Finding the pressure at which ZrTiSe4 (P-4m2) reaches a target lattice parameter a

This search varies the pressure for ZrTiSe4 (P-4m2) until its lattice parameter a comes within 0.002 Å of 4.471 Å. Each run uses PBEsol in VASP 6.6.1. Runs are possible only at 0, 0.5, 1 and 2 GPa.

We start at 0 GPa and get 4.501 Å. Because pressure usually shortens the lattice parameters, a value that is too high calls for a step toward 0.5 GPa. That run yields 4.493 Å. A straight line through the last two runs reaches the target near 1.88 GPa. The nearest available setting is 2 GPa, which gives 4.471 Å. This meets the target: at 2 GPa, the value is 4.471 Å, after three runs.